Which of 14 crystals of four elements has a band gap of 0.55 eV, within 0.10 eV? To find out, the band gap is calculated with AM05 in Quantum ESPRESSO for one candidate at a time. Relaxation of the crystal structures had been carried out with LDA before the present calculations.

Already available for all candidates is the mean atomic mass, listed in the following table.

| candidate | mean atomic mass (u) |
|---|---|
| KTlH4N2 (Pm) | 34 |
| Fe2Ni2Pd3Ir (Pmmm) | 93 |
| Hf2TiNbO8 (Pmmm) | 52 |
| RbKH4N2 (Pm) | 20 |
| ZrTiSi3Ge (C2) | 49 |
| MnFeCo3Pt3 (Pmmm) | 109 |
| B6AsP2N3 (P31m) | 20 |
| Hf2TiNb3N6 (P3m1) | 64 |
| Zr2HfTiO8 (Pmm2) | 45 |
| Li2TaNbO6 (R3) | 38 |
| Hf3TiSi2C6 (P31m) | 59 |
| In3SbAsP (Imm2) | 95 |
| Cs2NaAlF6 (Fm-3m) | 43 |
| Cs2MgSbI (Cc) | 108 |

For crystals of four elements, earlier results link a higher mean atomic mass to a smaller band gap in most cases. The choice of the next candidate follows this rule. A first calculation, for In3SbAsP, yields a band gap of 0.00 eV. Below the target as it is, this result calls for a crystal with a lower mean atomic mass. The choice falls on Fe2Ni2Pd3Ir, with 93 u, which gives 0.00 eV. The result lies below the target. The next candidate therefore has a lower mean atomic mass, namely Hf2TiNb3N6 at 64 u, and gives 0.00 eV. This is too low, so a crystal with a lower mean atomic mass comes next: Hf3TiSi2C6, with 59 u. It gives 0.54 eV. Thus Hf3TiSi2C6 is the crystal sought, with a value of 0.54 eV, found after four runs.